Among 10 films that contain cobalt, we seek one whose net spin moment per atom is 2.4 μB within 0.1 μB, calculating candidates one by one with r2SCAN in the unnamed code. Structural relaxation had been carried out in advance with PBE.

For each candidate the density of states near the Fermi level has been computed before, and the results are set out here.

| candidate | crystal structure | film | DOS within 0.2 eV of the Fermi level (states/eV per atom) |
|---|---|---|---|
| Fe7Co2C3(100) | – | 8 Å, Co at the surface | 0.6 |
| Zr2VCoH6(010) | Amm2 | 3.6 Å | 0.4 |
| FeCo(11-20) | R-3m | 8.9 Å | 0.9 |
| ScTaFeCo(110) | P4mm | 8.7 Å | 0.7 |
| Al6CoIr5(010) | Cmmm | 19.1 Å | 0.2 |
| Co5Ni2(0001) | – | 14 Å, Ni at the surface | 0.9 |
| Hf2Fe3Co5(110) | – | 10 Å, Hf at the surface | 0.4 |
| Fe2CoPd(110) | P4/mmm | 7.8 Å | 0.6 |
| Fe3Co2(0001) | – | 8 Å, Co at the surface | 0.6 |
| Al6Co5Ni5Cu4(110) | – | 10 Å, Cu at the surface | 0.5 |

For films that contain cobalt, previous results indicate that the net spin moment per atom tends to be larger when the density of states near the Fermi level is higher. This tendency informs which candidate is tried.

1. First in line is ScTaFeCo(110), with a calculated net spin moment per atom of 0.3 μB.
2. This is too low, so a crystal with a higher density of states near the Fermi level is taken next: FeCo(11-20), whose density of states near the Fermi level is 0.9 states/eV per atom. It gives 2.4 μB.

This is the crystal that was sought, and the search ends after two runs.